The aim is to find the biaxial strain in the (001) plane that brings the minimum direct gap of AlSb (zinc blende) to 1.30 eV, to within 0.01 eV. Each run is a calculation with PBE in Elk 10.4.9. The crystal structures had been relaxed with PBEsol before these calculations. Calculations are available only at -0.8, 0, +0.8 and +1.6 %.

Starting at 0 %, the result is 1.52 eV.
As the value exceeds the target and the direction is not yet known, the next run is at -0.8 %. It gives 1.56 eV.
The last step went the wrong way, so the next run is at +0.8 %, on the other side. It gives 1.41 eV.
The last two runs, joined by a straight line, point to about +1.97 %. The nearest setting on offer is +1.6 %. It gives 1.30 eV.
Since the value is now within the tolerance, no further runs are needed. The search took four runs in all.